**Thickness of a film with (10-10) faces needed to reach a target mean nearest-neighbour distance for MgTe (NiAs type)**

At which thickness of a film with (10-10) faces does the mean nearest-neighbour distance of MgTe (NiAs type) reach 2.948 Å, within 0.001 Å? Calculations with AM05 in SIESTA answer this. Runs are possible only at 7.3, 11, 14.7 and 18.3 Å.

First run: 11 Å, giving 2.940 Å.

That is too low, and one run does not show which way to go, so a second run follows at 14.7 Å. It gives 2.943 Å.

That step went the right way but not far enough, so 18.3 Å is next. It gives 2.948 Å.

The target of 2.948 Å is met within the tolerance, and the search is complete after three runs.

Each run named in the text is listed here, earliest first.

```
thickness (Å)  mean nearest-neighbour distance (Å)
11                                           2.940
14.7                                         2.943
18.3                                         2.948
```